Goal: a minimum direct gap of 1.992 eV (within 0.010 eV) for BaTiO3 (cubic perovskite), to be reached by adjusting the shear strain between [001] and [110]. All runs used MS2 in VASP. The runs were limited to 0, +1.8, +3.6 and +5.4 %. No other settings were possible.

First run at 0 %: 2.272 eV. The result of the first run, made at an end of the range of settings, was too high. That left only the settings on one side. +1.8 % was tried next and gave 2.181 eV. A straight line through the last two runs reached the target at about +5.5 %. The nearest available setting was +5.4 %, which gave 1.985 eV. That met the target within the tolerance. The search was closed after three runs.